### The thickness of a film with (010) faces required for a chosen density of states near the Fermi level in TaNb2N3 (Cm)

The task is to find the thickness of a film with (010) faces that puts the density of states near the Fermi level of TaNb2N3 (Cm) at 0.55 states/eV per atom, with a tolerance of 0.02 states/eV per atom. We calculate with PBEsol, using VASP 6.6.1. The available settings are 4.4, 5.9, 7.3 and 8.8 Å. There are no runs at any other setting.

The first calculation, at 5.9 Å, yields 0.61 states/eV per atom. 8.8 Å next, since the result is too high and a single run shows no direction. It gives 0.52 states/eV per atom.

Since the target lies between the values at 5.9 Å and 8.8 Å, we pick 7.3 Å from that range. Result: 0.56 states/eV per atom. That is close enough to 0.55 states/eV per atom, within the tolerance, so the search ends after three runs.